Goal: a volume per atom of 16.13 Å³ for Ba2TaBiO6 (R-3), within 0.01 Å³, by choice of strain along [0001] under uniaxial stress. The runs are done with optB88-vdW in SIESTA. Only the settings -1, 0, +1 and +2 % are available for runs.

The first run, at −1 %, gives 16.10 Å³. The value so far is too low. Since stretching a crystal usually gives it more volume, the next run uses 0 %. It gives 16.17 Å³. Between the neighbouring settings −1 % and 0 % the result passes the target of 16.13 Å³, yet neither falls within the tolerance. The closer one is −1 %, at 16.10 Å³. By linear interpolation the target would be reached at about −0.6 %.